The aim was to find the biaxial strain in the (11-20) plane at which the density of states near the Fermi level of Y (hcp) reached 2.00 states/eV per atom, within 0.01 states/eV per atom. This was answered with PBE calculations in CP2K. Runs were possible only at the following settings: -1.5, -0.75, 0, +0.75 and +1.5 %.

The search began at 0 %, which gave 1.97 states/eV per atom. Too low so far. One run alone could not show the direction, and a second was made at +1.5 %, with 2.03 states/eV per atom. The last two runs, joined by a straight line, met the target near +0.75 %. The next run used +0.75 %, as near as was available, and gave 2.00 states/eV per atom. This was close enough to 2.00 states/eV per atom, and the search was closed after three runs.

The runs were made in the following order.

```
strain (%),DOS within 0.2 eV of the Fermi level (states/eV per atom)
0,1.97
1.5,2.03
0.75,2.00
```